Here the target is a strain normal to the plane of −0.83 % for MnB2 (P6/mmm), within 0.10 %, and the quantity we vary is the biaxial strain in the (0001) plane. Calculations are done with PBEsol in Quantum ESPRESSO. Keep in mind that calculations are available only at -1.6, -0.8, +0.8 and +1.6 %, so the answer has to be one of these settings.

We start at −0.8 % and obtain 0.67 %.

So far the result is too high. Recall that a crystal that is stretched in a plane usually gets thinner across it. Following that, we try +0.8 % next and obtain −0.58 %.

The last step went the right way but not far enough, so we go further, to +1.6 %. This gives −1.13 %.

Between +0.8 % and +1.6 % there is no further setting to try, and neither of them is within the tolerance of the target, which lies between their results. The best we can report is +0.8 %, giving −0.58 %. If we draw a straight line between the two results, it crosses −0.83 % near +1.16 %.